The question addressed here is which of 12 crystals of three elements reaches a Young's modulus of 67.10 GPa, allowing a deviation of 10.00 GPa. Candidates were calculated singly with PBE in VASP.

Earlier calculations provide the volume per atom for every candidate, as given in the following table.

| candidate | volume per atom (Å³) |
|---|---|
| Ga4SbP3 (Amm2) | 23.02 |
| MgGeO3 (R32) | 9.99 |
| GeSiC2 (P6_3mc) | 11.33 |
| RbPbBr3 (cubic perovskite) | 42.75 |
| SiSnC2 (P3m1) | 13.39 |
| NbW2Mo3 (Cmm2) | 16.25 |
| SrNbO3 (cubic perovskite) | 13.40 |
| Ti3NbN4 (Pm-3m) | 9.93 |
| TiCo2Hg (Heusler) | 13.96 |
| Y3PbC (Pm-3m) | 23.77 |
| ScTlTe2 (R-3m) | 32.17 |
| ZnCdTe2 (P3m1) | 32.83 |

Earlier results for crystals of three elements show that those with a larger volume per atom mostly have a lower Young's modulus. This tendency guides the choice of the next candidate.

1. Starting with GeSiC2, the result is 384.33 GPa.
2. As the result exceeds the target, the search moves to a larger volume per atom. The next candidate, ZnCdTe2 (32.83 Å³), yields 42.61 GPa.
3. Linear estimate from the last two results: a volume per atom of about 31.29 Å³. The closest remaining candidate is ScTlTe2, at 32.17 Å³. It gives 49.99 GPa.
4. As the result falls short of the target, the search moves to a smaller volume per atom. The next candidate, Y3PbC (23.77 Å³), yields 141.81 GPa.

No untried candidate has a volume per atom in the range from 23.77 Å³ to 32.17 Å³, which is where the results so far and the guiding rule place the wanted crystal. The search therefore stops here. The nearest value obtained was 49.99 GPa, for ScTlTe2.